We look for the thickness of a film with (11-20) faces that brings the electron affinity of MgCd3Te2S2 (R3m) to 3.86 eV, with a tolerance of 0.03 eV. The calculations use r2SCAN as implemented in VASP 6.6.1. The crystal structures had been relaxed beforehand with PBEsol. The choice is restricted to the settings 4.3, 6.5, 8.7 and 10.8 Å, since runs are possible at these values only.

We start at 4.3 Å, which gives 3.33 eV. With the first run already at an end of the range and its value too low, there was just one direction left to go. Moving that way to 8.7 Å gave 3.85 eV. This meets the tolerance, and the search ends here, having taken two runs in total.